This section looks for the thickness of a film with (10-10) faces that brings the minimum direct gap of CdSe (wurtzite) to 2.11 eV within 0.03 eV. Each run is an r2SCAN calculation in VASP. Runs can only be done at the following settings: 3.8, 7.6, 11.4 and 15.2 Å.

Our starting point is 7.6 Å, with a result of 1.73 eV.

Too low so far. To see which way the value moves, we try 3.8 Å and get 2.12 eV. The result lies within the tolerance, which completes the search.